Setting the biaxial strain in the (010) plane to obtain a target Fermi velocity for NbMoAs2 (Pmm2)

We want to know the biaxial strain in the (010) plane for which the Fermi velocity of NbMoAs2 (Pmm2) comes to 3.544 ×10⁵ m/s within 0.030 ×10⁵ m/s. Calculations with PBE, carried out in SIESTA, will tell us. The structures entering these calculations come from an earlier relaxation with PBEsol. You are limited to the settings 0, +1, +2 and +3 %, and no runs can be made at values in between.

Our first run is at 0 %, and it comes out at 4.004 ×10⁵ m/s.
Since the first run already sat at an end of the range and came out too high, the search can only move the other way. +1 % gives 3.779 ×10⁵ m/s.
Fitting a straight line through the last two runs, we expect the target at about +2.0 %, so the next run is at +2 %, the nearest possible setting. It gives 3.560 ×10⁵ m/s.
At +2 % the result of 3.560 ×10⁵ m/s lies within the tolerance, and after three runs the search is complete.